ZrSi2GeO8 (I-4), density. Want 4.91 g/cm³, within 0.01 g/cm³. Will scan biaxial strain in the (001) plane. Rigid-ion Morse calculations in LAMMPS 22 Jul 2025. The available settings are -0.75, 0, +0.75 and +1.5 %. Nothing in between can be run.

At +1.5 % the value is 4.82 g/cm³.

0 % is next, because stretching a crystal usually lowers its density and the value so far is too low. It gives 4.88 g/cm³.

A line through the last two points hits the target near -0.75 %. Closest option is -0.75 %. Got 4.91 g/cm³.

This is within the tolerance of the target. The search ends.